The question here is at which pressure the lattice parameter b of ZrHfTi2O8 (Pmm2) reaches 3.484 Å, within 0.002 Å. We'll answer it with PBEsol calculations in Quantum ESPRESSO. We can only run it at 0, 2.5, 5 and 7.5 GPa, so those are the settings to pick from.

Our first run is at 0 GPa, and it comes out at 3.496 Å. We know that pressure usually shortens the lattice parameters. With the current value too high, the sensible next step is 5 GPa, and that gives 3.471 Å. If you draw a straight line through the last two points, it reaches the target near 2.4 GPa. So we go to 2.5 GPa, the closest available, and get 3.483 Å. That's within the tolerance of the target, so we can stop here.